This entry documents a search for the strain along [11-20] under uniaxial stress at which MgCdSeS (P3m1) attains a band gap of 3.129 eV (tolerance 0.009 eV), using GLLB-SC in GPAW. Prior to these calculations, all structures had been relaxed using PBEsol. The search is restricted to the computed settings, namely 0, +1.2, +2.4 and +3.6 %.

The run at 0 %, the first of the series, gives 3.247 eV. A value that is too high at the outermost setting leaves only one direction open. This was the outcome of the first run, and the search continued with +2.4 %, which gave 3.129 eV. As the result falls within the tolerance, the search is complete.